## Determination of the pressure at which AlGa2In3N6 (Cm) reaches a target band gap

This search determines the pressure that brings the band gap of AlGa2In3N6 (Cm) to 0.493 eV, within 0.010 eV. Calculations use rev-vdW-DF2 and are performed in CP2K. Runs are available only at the following settings: 0, 4, 8 and 12 GPa.

Run 1, at 8 GPa: 0.689 eV. This is above the target. One run does not show in which direction to move, so a second run is made at 4 GPa. It gives 0.598 eV. Assuming a linear dependence between the last two runs gives -0.6 GPa. The closest setting available, 0 GPa, yields 0.496 eV. This meets the target within the tolerance, which concludes the search.

Each run described above appears below, ordered by time of execution.

| pressure (GPa) | band gap (eV) |
|---|---|
| 8 | 0.689 |
| 4 | 0.598 |
| 0 | 0.496 |